The task here is to find, among 12 crystals that contain aluminium, a crystal whose band gap is 0.771 eV within 0.060 eV. Each candidate is calculated in turn with LDA in GPAW. The geometries entering these calculations come from an earlier relaxation with r2SCAN.

As a guide, the following table lists the known mean atomic mass of each candidate.

```
candidate,mean atomic mass (u)
ZnAl2SnN4 (Pm),36.8
ZnAlPS (R3m),38.8
Al4SbAs3 (Amm2),56.8
Al4Cu2AsPSe4 (C222),54.7
AlW2Mo3 (Pm),113.8
Al7Co5Pt2 (P2/m),62.4
Sc3Al2InN6 (C2),32.3
Al2Ga4P3N3 (P3m1),39.0
Al3InP4 (Pm),40.0
GaAlAs2 (P3m1),61.6
Li2Al3Ag3 (Pmmm),52.3
Al3InSb4 (P-43m),85.4
```

Earlier results for crystals that contain aluminium show that those with a higher mean atomic mass mostly have a smaller band gap. We use this to guide the choice among the candidates. The search opens with Sc3Al2InN6, which gives 1.212 eV. The result lies above the target, and we therefore turn to a crystal with a higher mean atomic mass: Al4Cu2AsPSe4, whose mean atomic mass is 54.7 u. It gives 0.763 eV. With this value inside the tolerance, the search is complete after two runs, and this crystal is the one sought.